Task: among 12 crystals that contain germanium, find one with an effective hole mass of 0.307 mₑ ± 0.060 mₑ. Candidates are calculated one by one with r2SCAN in the unnamed code.

From earlier calculations, the band gap is available for every candidate. These values are tabulated below.

| candidate | structure | band gap (eV) |
|---|---|---|
| MgGeP2 | Pna2_1 | 1.7 |
| Lu4GeSnTe2 | I-4 | 0.5 |
| ZrHfSiGeO8 | Pmmm | 2.2 |
| TlGeI3 | Cmcm | 1.9 |
| TiMnRhGe | F-43m | 0.4 |
| HfMnIrGe | F-43m | 0.5 |
| HfSiGeSnO8 | Imm2 | 2.8 |
| Zr4PdPt3Ge4 | P-43m | 1.1 |
| HfGeO4 | Cmmm | 2.3 |
| Ge3C5 | P-43m | 1.3 |
| CsGeBr3 | cubic perovskite | 0.7 |
| CsGeI3 | R3m | 1.1 |

The selection was guided by earlier results for crystals that contain germanium, according to which those with a larger band gap mostly have a larger effective hole mass.

The search begins with Lu4GeSnTe2, which gives 0.581 mₑ.

Above target, hence a candidate with a smaller band gap: TiMnRhGe (band gap 0.4 eV) gives 0.322 mₑ.

This crystal is the one sought, and the search ends here.